## Target mean nearest-neighbour distance in crystals of space group Cm that contain oxygen

The question is which of 10 crystals of space group Cm that contain oxygen reaches a mean nearest-neighbour distance of 2.3383 Å, with a tolerance of 0.0200 Å. Candidates are calculated individually with PBEsol in the unnamed code. The mean atomic mass is already known for every candidate and is listed below.

| candidate | mean atomic mass (u) |
|---|---|
| Ta3NbO10 | 56.84 |
| In4Te3O3 | 89.01 |
| Na5In3O4 | 43.62 |
| CuSiO3 | 27.93 |
| NbW3O8 | 64.37 |
| La3YO6 | 60.16 |
| ZrSn3O8 | 47.95 |
| Ti3NbO8 | 30.37 |
| Mg2Zn3CdO6 | 37.76 |
| TiTaNb2O8 | 45.22 |

The choice is guided by earlier results for crystals of space group Cm that contain oxygen: a larger mean nearest-neighbour distance is mostly found where the mean atomic mass is higher. Starting with Mg2Zn3CdO6, the result is 1.9793 Å. To bring the value up, La3YO6 is calculated next, with a higher mean atomic mass of 60.16 u. It yields 2.3260 Å. The value falls inside the tolerance. This is the crystal the search was for.